Searching crystals of space group P4/mbm for a chosen effective hole mass

This search goes through 11 crystals of space group P4/mbm to find one with an effective hole mass of 0.409 mₑ, within 0.050 mₑ. Candidates are calculated one by one with PBEsol, using VASP.

From earlier calculations, the band gap of every candidate is already known:

```
candidate	band gap (eV)
Cs2BrF	3.986
Cs2IF	3.163
LiTaO3	2.352
La2AlGaO6	3.466
CsPbI3	1.324
CsGeI3	0.304
Sr2GaSbO6	0.820
GaTlTeSe	0.406
Cs2ClF	4.774
ZrTiPb2O6	1.375
Pb2CBr2O3	2.703
```

To decide which candidate to try, we use what is known about crystals of space group P4/mbm. Earlier results show that those with a larger band gap mostly have a larger effective hole mass. The first calculation is for Cs2IF and gives 0.735 mₑ. To lower the result, we choose a smaller band gap. The candidate LiTaO3 (2.352 eV) gives 1.758 mₑ. The result for LiTaO3 moved away from the target, against the rule of thumb. So the band gap does not decide everything. The search continues. To lower the result, we choose a smaller band gap. The candidate CsGeI3 (0.304 eV) gives 0.035 mₑ. Linear estimate: a band gap of about 0.749 eV. Nearest candidate left: Sr2GaSbO6, with 0.820 eV. Result: 1.338 mₑ. From the last two results, a straight line points to a band gap near 0.452 eV. GaTlTeSe is nearest among those left, with 0.406 eV, and gives 0.435 mₑ. The value is within the tolerance. This crystal is therefore the one sought, and the search ends after five runs.